The task is to find the share of S replaced by Se for which the mean nearest-neighbour distance of InS (R-3m) equals 2.65 Å, allowing 0.01 Å. Runs are done with r2SCAN+D3(BJ) in VASP. We are restricted to 0, 12.5, 62.5, 87.5 and 100 %. Any other setting cannot be run.

First run at 0 %: 2.52 Å. A value below the target at the end of the range leaves only one direction open. The run with 62.5 % comes next and gives 2.57 Å. Still short of the target after the last step, so further in the same direction, to 87.5 %. Result: 2.62 Å. Moving on in the same direction to 100 %, since the last step fell short, gives 2.65 Å. Inside the tolerance, so search finished. Total: four runs.